Finding the right biaxial strain in the (001) plane for a target density of states near the Fermi level in SmMn2Si2 (I4/mmm)

My question here is simple: what biaxial strain in the (001) plane brings the density of states near the Fermi level of SmMn2Si2 (I4/mmm) to 1.95 states/eV per atom, give or take 0.01 states/eV per atom? To find out, I ran PBEsol calculations in the unnamed code. Only the following settings could be computed: -3, -2, -1 and 0 %.

My first run, at -2 %, gives 1.98 states/eV per atom. Too high, but a single run does not show which way the value moves. A second run at -1 % gives 2.02 states/eV per atom. Drawing a straight line through the last two results, I expect the target near -2.8 %. I ran the closest available setting, -3 %, and got 1.95 states/eV per atom. That result lies within the tolerance, so three runs were all it took.

Laid out in one place, and in the order in which they were made, the runs look like this.

| strain (%) | DOS within 0.2 eV of the Fermi level (states/eV per atom) |
|---|---|
| -2 | 1.98 |
| -1 | 2.02 |
| -3 | 1.95 |